At which pressure does the electronic permittivity of SiO2 (P3_221) reach 2.684, within 0.009? This is answered here by calculations with PBEsol in the unnamed code. For reference, the available settings are 0, 1.5, 3 and 6 GPa, and no others.

The first run, at 0 GPa, gives 2.496. Since the first run already used the outermost setting and fell short, only one side of the range is left to try. With 3 GPa, the value comes out at 2.603. A linear estimate from the last two runs puts the target near 5.3 GPa. The closest setting that can be used is 6 GPa, and it gives 2.684. This lies within the tolerance, so the search ends after three runs.